# Search for a target effective electron mass among crystals that contain lead

The question was which of 12 crystals that contain lead had an effective electron mass of 0.686 mₑ, within 0.020 mₑ. I calculated the effective electron mass for one candidate at a time with LDA in Quantum ESPRESSO 7.5. For each candidate, the minimum direct gap from earlier calculations is shown in the table.

```
candidate	structure	minimum direct gap (eV)
BaZr2PbO6	Pm	3.5
HfPbO3	cubic perovskite	2.4
CdPbTe2	R3m	1.3
BaZr2PbO6	Cm	3.7
VInPb2O6	Amm2	2.5
ZrHfPb2O6	Pmm2	2.5
CdPbTe2	P3m1	1.3
CdPbSe2	P-4m2	0.9
CdPb2S3	P-3m1	0.6
TaPb2BiO6	Fm-3m	0.7
HfTi2Pb3O9	Cmmm	2.1
BaSrZrPbO6	Pmmm	2.2
```

Among crystals that contain lead, earlier results showed minimum direct gap and effective electron mass mostly rising together: a larger minimum direct gap usually meant a larger effective electron mass. This guided the choice. First I calculated HfPbO3. Its effective electron mass was 0.263 mₑ. Since the value was too low, I went for BaZr2PbO6 (Pm), with a larger minimum direct gap of 3.5 eV. It came out at 0.689 mₑ. That matched the target of 0.686 mₑ within the tolerance, which made this crystal the answer.